Searching crystals that contain germanium for one with the wanted volume per atom

I went looking among 13 crystals that contain germanium for one with a volume per atom of 28.3 Å³ (tolerance 0.7 Å³), running VASP with PBE on one candidate after another. For guidance I used the known mean atomic mass of each candidate, given in this table.

```json
[
  {"candidate": "Cr3GeB2", "structure": "P6_3/mmc", "mean atomic mass (u)": 42},
  {"candidate": "SiGeO4", "structure": "P6_3mc", "mean atomic mass (u)": 27},
  {"candidate": "Ba2MnGe3", "structure": "Fddd", "mean atomic mass (u)": 91},
  {"candidate": "TbCo6Ge6", "structure": "P6/mmm", "mean atomic mass (u)": 73},
  {"candidate": "RbGeI3", "structure": "cubic perovskite", "mean atomic mass (u)": 108},
  {"candidate": "VCuGe2O6", "structure": "R3", "mean atomic mass (u)": 36},
  {"candidate": "Hf3Ge3N8", "structure": "P-6", "mean atomic mass (u)": 62},
  {"candidate": "Hf4Fe7Ge6", "structure": "Im-3m", "mean atomic mass (u)": 91},
  {"candidate": "MnRhGe", "structure": "Ima2", "mean atomic mass (u)": 77},
  {"candidate": "PdPtSiGe", "structure": "Pm", "mean atomic mass (u)": 101},
  {"candidate": "TiNbGe2", "structure": "Pmmm", "mean atomic mass (u)": 72},
  {"candidate": "HfTi2GeO8", "structure": "P2/m", "mean atomic mass (u)": 40},
  {"candidate": "ZnGeN2", "structure": "P2_1/c", "mean atomic mass (u)": 42}
]
```

The choice was guided by earlier results on crystals that contain germanium: those with a higher mean atomic mass mostly also have a larger volume per atom.

I started with RbGeI3, whose volume per atom came out at 42.9 Å³. The result exceeded the target, and a candidate with a lower mean atomic mass was chosen, Hf3Ge3N8 at 62 u. This gave 14.9 Å³. That was too low. I tried Ba2MnGe3 next, with a mean atomic mass of 91 u, which is higher, and found 28.0 Å³. So this one fits, and I did not need to look further.